# Choosing among bismuth-doped crystals by substitution energy

Which of 11 bismuth-doped crystals has a substitution energy of 1.3 eV, to within 0.2 eV? The substitution energy is calculated for one candidate at a time, with PBE in VASP 6.6.1. The following table gives the distance to the site's neighbours for each candidate, as found in earlier calculations.

```
candidate  crystal structure                                                               defect  mean distance to neighbours (Å)
HfTiCN                P4/mmm                                           Bi-doped, cell of 32 atoms                           2.3961
Si2GeSn                  R3m                                           Bi-doped, cell of 28 atoms                           2.8093
Cd5Te4S                  R3m                                           Bi-doped, cell of 30 atoms                           2.8739
SrMg2FeH8              P-3m1                                           Bi-doped, cell of 36 atoms                           2.3826
ZrAs2                   Pnma                                           Bi-doped, cell of 24 atoms                           2.9963
LaYAl2O6                 R32                                           Bi-doped, cell of 40 atoms                           2.3797
LaSbTe                P4/nmm                                           Bi-doped, cell of 24 atoms                           3.3392
CaPd2Ge2              I4/mmm  Bi-doped, −1.5% biaxial strain in the (001) plane, cell of 25 atoms                           2.7706
La3Sn             Cu3Au type                                           Bi-doped, cell of 32 atoms                           3.5990
SiGe2SnO8               Cmm2                                           Bi-doped, cell of 24 atoms                           2.1726
NiSb2                   Pnnm                                           Bi-doped, cell of 24 atoms                           2.7509
```

For bismuth-doped crystals, previous calculations suggest that as the distance to the site's neighbours rises, the substitution energy tends to fall. We choose the next candidate on that basis.

First, Bi-doped SrMg2FeH8 is calculated, giving a substitution energy of 3.8 eV.

To bring the value down, we pick a crystal with a larger distance to the site's neighbours: Bi-doped Si2GeSn, at 2.8093 Å. This gives 1.3 eV.

That is within the tolerance, so the search ends here after two runs.